The goal was to find, among 12 crystals that contain phosphorus, a crystal with a formation energy of -0.477 eV/atom, give or take 0.020 eV/atom. Candidates were calculated one by one with r2SCAN in the unnamed plane-wave code. The volume per atom of the candidates had been calculated before, and the values appear in the table below.

| candidate | volume per atom (Å³) |
|---|---|
| MgGeAsP (I2_12_12_1) | 23.3 |
| BeAl2SiP4 (I-42m) | 18.6 |
| NaSnP (P6_3mc) | 25.6 |
| Ga6As5P (Cm) | 22.3 |
| SiSnPb2P4 (I-4) | 25.0 |
| GaPd5P (P4/mmm) | 14.8 |
| AlIn2Sb2P (P3m1) | 29.9 |
| Al2GaSbAsP (P1) | 23.9 |
| Ga4AsP3 (Amm2) | 20.8 |
| AlGa3Bi3P (Pmm2) | 28.7 |
| MgCdSi2P4 (I-4) | 21.0 |
| Al3Ga2InSb4P2 (C2) | 26.9 |

Earlier results for crystals that contain phosphorus showed that those with a larger volume per atom mostly had a higher formation energy, and this guided the choice.

1. The calculation for AlIn2Sb2P, the first candidate, gave -0.286 eV/atom.
2. Since the value was above the target, NaSnP was tried next, with a smaller volume per atom of 25.6 Å³. The result was -0.395 eV/atom.
3. The last two points, on a straight line, placed the target at a volume per atom of about 22.4 Å³. Among those left, Ga6As5P with 22.3 Å³ came closest. Its result was -0.464 eV/atom.

That was close enough to -0.477 eV/atom, so this crystal was the one the search had been looking for. It took three runs.